## Candidates among crystals that contain nickel with a prescribed density

Among 14 crystals that contain nickel, a crystal with a density of 5.820 g/cm³, within 0.100 g/cm³, is sought. Calculations with PBE in CP2K are carried out for one candidate after another.

Known values of the mean atomic mass for the candidates are given in the following table.

\begin{tabular}{lr}
\hline
candidate & mean atomic mass (u) \\
\hline
ZrNi (CsCl type) & 74.96 \\
Al3Ni2Cu (Cmmm) & 43.65 \\
In2NiCu2Ag (P-6m2) & 87.22 \\
Ti2Al5Ni (P2) & 36.17 \\
Ti4Ni4PtSi2Ge (Pm) & 62.51 \\
NiIrSi (half-Heusler) & 93.00 \\
AlNi (Pnma) & 42.84 \\
V2NiPtSi4 (Pm) & 58.50 \\
TiNiPt2Si4 (Pm) & 76.13 \\
NiAgSb2 (P-3m1) & 102.52 \\
Ga2Ni3Sn2 (Cm) & 78.99 \\
NiPdSi2 (Pmc2\_1) & 55.32 \\
Ni3Sn (Fm-3m) & 73.70 \\
Ni3Si (Cu3Au type) & 51.04 \\
\hline
\end{tabular}

Among crystals that contain nickel, a higher mean atomic mass has mostly been found together with a higher density in earlier results, and the selection was guided accordingly.

The first candidate is TiNiPt2Si4, and its density comes out as 8.528 g/cm³.

The last value lies above the target. Moving to a lower mean atomic mass, Al3Ni2Cu (43.65 u) is calculated, and 5.797 g/cm³ is obtained.

The target 5.820 g/cm³ is thereby met, so this crystal was taken as the one looked for.